### Locating the share of Si replaced by Ge at which SiC (P6_3mc) reaches a set lattice parameter a

Using UPET 0.3.1 with PET-MAD-S 1.6+D3(BJ), we vary the share of Si replaced by Ge for SiC (P6_3mc) until its lattice parameter a comes to 3.2129 Å, within 0.0070 Å. Runs are possible only at 0, 25, 50, 75 and 100 %, so the answer is limited to these settings.

The search begins at 50 %, which gives 3.1441 Å. Too low, but a single run does not tell us the direction. At 75 % the result is 3.1795 Å. A straight line through the last two runs reaches the target at about 99 %. The nearest available setting is 100 %, which gives 3.2152 Å. With this, the target is met and the search is complete.